# Screening crystals of four elements by formation energy

Which of the 13 crystals of four elements has a formation energy of −0.623 eV/atom, give or take 0.070 eV/atom? I checked one candidate at a time with PBEsol calculations in VASP.

For each candidate, the volume per atom is known from previous calculations:

| candidate | structure | volume per atom (Å³) |
|---|---|---|
| Mg2Cd2HgTe5 | R3m | 34.0 |
| HfSi4Ge4C | R3m | 18.8 |
| PdPtSiGe | P2_1/m | 15.4 |
| HfTiTaO6 | Imm2 | 10.0 |
| CaPb2SbP | P3m1 | 29.7 |
| RbAlH8N4 | P4/n | 9.4 |
| Ta4Fe4BiSb3 | P-43m | 17.3 |
| Hf2Ti2MoN5 | I4mm | 10.3 |
| LaGa2FeO6 | I-42m | 10.8 |
| Li4SiCS6 | C2 | 18.4 |
| CaCo2SnO6 | R32 | 9.8 |
| SrCaRu2O6 | P4/mmm | 11.8 |
| Li2FeCoO4 | C2/m | 7.9 |

For crystals of four elements, previous results suggest that the volume per atom and the formation energy mostly rise together. Candidates with a larger volume per atom should therefore have a higher formation energy, and I chose on that basis. First up was SrCaRu2O6, with a result of −1.842 eV/atom. Since the result was too low, I moved to a crystal with a larger volume per atom, HfSi4Ge4C (18.8 Å³), and got 0.340 eV/atom. Drawing a straight line through the last two points suggests a volume per atom of roughly 15.7 Å³. The closest remaining candidate is PdPtSiGe, at 15.4 Å³, which gave −0.599 eV/atom. Since this is within the tolerance, this crystal is the answer, found after three runs.